Adjusting the biaxial strain in the (0001) plane until LaGaO3 (R-3c) has the wanted density

The task is to find the biaxial strain in the (0001) plane at which LaGaO3 (R-3c) has a density of 6.8 g/cm³, within 0.1 g/cm³. I use WC calculations in SIESTA for it. Keep in mind that the setup allows 0, +1.2, +2.4 and +3.6 % and nothing else.

The first run, at 0 %, gives 7.2 g/cm³. The value so far is too high. Since stretching a crystal usually lowers its density, I move to +1.2 %, which gives 7.1 g/cm³. Since the last step goes the right way without getting there, I try +2.4 %, further on, and get 7.0 g/cm³. The step helps but falls short, so +3.6 % is next. It gives 6.8 g/cm³. It falls within the tolerance, which ends the search after four runs.